Question for this entry: at which share of Te replaced by As does the density of states near the Fermi level of GaInTe2 (R-3m) come to 0.32 states/eV per atom (within 0.01 states/eV per atom)? I answer it with PBE runs in VASP. Runs are possible at 0, 7.14, 12.5 and 25 % and at no other setting.

I started at 12.5 % and got 0.37 states/eV per atom. Above target. One run is not enough to choose a direction, so next is 0 %, giving 0.43 states/eV per atom. The linear estimate from the last two runs is about 22.9 %. I used 25 %, the closest setting, and got 0.32 states/eV per atom. This is within tolerance, so the search ends after three runs.